Question: which of 9 crystals that contain nitrogen has a maximum zone-centre phonon frequency without LO shift of 1059.16 cm⁻¹, within 8.00 cm⁻¹? The maximum zone-centre phonon frequency without LO shift is calculated for one candidate at a time with PET-OMAD-S+D3(BJ) in UPET.

Candidates and their mean nearest-neighbour distance from prior calculations:

| candidate | structure | mean nearest-neighbour distance (Å) |
|---|---|---|
| Y2ScGaN4 | Cm | 2.1652 |
| YSc2Al2N5 | Cm | 2.0879 |
| YSc2In2N5 | R3m | 2.2702 |
| Si2N2O | Cmc2_1 | 1.6672 |
| YSc5GaN7 | Cm | 2.1781 |
| YAl2InN4 | R3m | 2.1642 |
| MgGeN2 | R3m | 1.8672 |
| YAl2GaN4 | P-42m | 1.9585 |
| AlGaPN | P3m1 | 2.0434 |

For crystals that contain nitrogen, mean nearest-neighbour distance and maximum zone-centre phonon frequency without LO shift have mostly moved in opposite directions in earlier results: a larger mean nearest-neighbour distance, a lower maximum zone-centre phonon frequency without LO shift. Candidates are picked accordingly.

The first candidate, Y2ScGaN4, gives 624.37 cm⁻¹. Since the value is below the target, MgGeN2 follows, with its smaller mean nearest-neighbour distance of 1.8672 Å. It gives 826.07 cm⁻¹. A smaller mean nearest-neighbour distance should raise the result. Candidate Si2N2O (1.6672 Å) gives 1055.52 cm⁻¹. The target was 1059.16 cm⁻¹, and this crystal meets it. Search stopped after three runs.